# Which of the films that contain indium has the wanted ionisation energy

Which of 13 films that contain indium has an ionisation energy of 4.59 eV, to within 0.06 eV? The ionisation energy is calculated with PBE+D3(BJ) in CP2K, one candidate at a time. Before these calculations, each structure was relaxed using PBE.

Earlier calculations give the band gap of each candidate, as listed below.

<table>
<tr><th>candidate</th><th>crystal structure</th><th>film</th><th>band gap (eV)</th></tr>
<tr><td>AlInO3(11-20)</td><td>R3c</td><td>10.4 Å</td><td>1.7</td></tr>
<tr><td>Li5Zn7In2P7(110)</td><td>–</td><td>14 Å, In at the surface</td><td>0.8</td></tr>
<tr><td>GaIn4Sb5(11-20)</td><td>R3m</td><td>9.3 Å</td><td>0.7</td></tr>
<tr><td>GaIn2AsP2(010)</td><td>Imm2</td><td>6.2 Å</td><td>0.4</td></tr>
<tr><td>AlGa2InP4(010)</td><td>Cm</td><td>4.0 Å</td><td>2.0</td></tr>
<tr><td>Al2In3Sb3As2(100)</td><td>Imm2</td><td>4.4 Å</td><td>1.0</td></tr>
<tr><td>GaIn2SbAs2(11-20)</td><td>P3m1</td><td>8.8 Å</td><td>0.8</td></tr>
<tr><td>In2TeC(11-20)</td><td>R3m</td><td>6.0 Å</td><td>0.3</td></tr>
<tr><td>GaInN2(100)</td><td>Pmn2_1</td><td>5.1 Å</td><td>0.6</td></tr>
<tr><td>GaInO3(0001)</td><td>R-3</td><td>14.3 Å</td><td>1.5</td></tr>
<tr><td>AlIn2As3(11-20)</td><td>P3m1</td><td>8.5 Å</td><td>1.1</td></tr>
<tr><td>GaInAsN(11-20)</td><td>P3m1</td><td>5.7 Å</td><td>0.4</td></tr>
<tr><td>AlInSbN(11-20)</td><td>R3m</td><td>3.9 Å</td><td>1.5</td></tr>
</table>

Earlier results suggest a rule for films that contain indium. Those with a larger band gap mostly show a higher ionisation energy, and the next candidate is picked accordingly. The search starts with GaIn2AsP2(010), whose ionisation energy comes out at 5.01 eV. That is too high, so next comes a crystal with a smaller band gap: In2TeC(11-20), at 0.3 eV. It gives 4.63 eV. This crystal is the one sought. The search is complete after two runs.